The task: find the share of Pt replaced by Ag that gives Pt (fcc) a lattice parameter a of 3.97 Å, within 0.01 Å. We use r2SCAN in VASP. Only the settings 0, 25, 75 and 100 % are available for a run, and the search stays within them.

The search begins at 100 %, which gives 4.11 Å. The search starts at the end of the available range, but the value there is too high. As a result, every remaining candidate lies on one side, and 25 % comes next. It yields 3.97 Å. With this value inside the tolerance, no further run is needed.